## Memo: which of the crystals of four elements meets the wanted shear modulus

This memo covers a search through 11 crystals of four elements for a shear modulus of 104 GPa, with a tolerance of 4 GPa. I run PBEsol calculations in the unnamed plane-wave code on one candidate at a time.

I collected the volume per atom of the candidates from earlier calculations in the following table.

| candidate | structure | volume per atom (Å³) |
|---|---|---|
| HfRuWC | P-6m2 | 13.558 |
| GeSn2TeSe3 | Cm | 26.233 |
| AlGa3In2As6 | C222 | 24.421 |
| SrCaNb2O6 | Fm-3m | 12.803 |
| Li4AgBr2Cl3 | Immm | 18.692 |
| Mg2Zn2CdTe5 | Imm2 | 31.253 |
| In3Ag3TeSe5 | Cm | 22.446 |
| Sc2GaIn2N5 | R3m | 11.362 |
| Ba6NO3F2 | C2/m | 21.059 |
| Ti3NbAl2N2 | P3m1 | 13.133 |
| ZrTaAlC | P-6m2 | 15.363 |

Earlier results for crystals of four elements show that those with a larger volume per atom mostly have a lower shear modulus. This relation guides the choice among the candidates.

First run: In3Ag3TeSe5, giving 23 GPa. Since the result is below the target, I picked a crystal with a smaller volume per atom: Sc2GaIn2N5, at 11.362 Å³. It gives 105 GPa. This crystal meets the criterion, so I stopped after two runs.